The task is to find the biaxial strain in the (001) plane at which SrSnO3 (Imma) has a band gap of 3.183 eV, to within 0.020 eV. Calculations with HSE06@PBE, run in GPAW, are used for this. Structural relaxation preceded the calculations and was done with PBE. For this question, the available settings are -1.5, -0.75, 0, +0.75 and +1.5 % only.

Starting at 0 %, the calculation gives 3.057 eV. This is too low. One run does not show which direction to take, so a second run is made at +1.5 %, giving 2.801 eV. A straight line through the last two runs reaches the target at about -0.74 %. The nearest available setting is -0.75 %, which gives 3.174 eV. The result lies within the tolerance of the target value, and the search stops after three runs.

For reference, the runs described so far are listed below in chronological order.

```
strain (%)  band gap (eV)
0                   3.057
1.5                 2.801
-0.75               3.174
```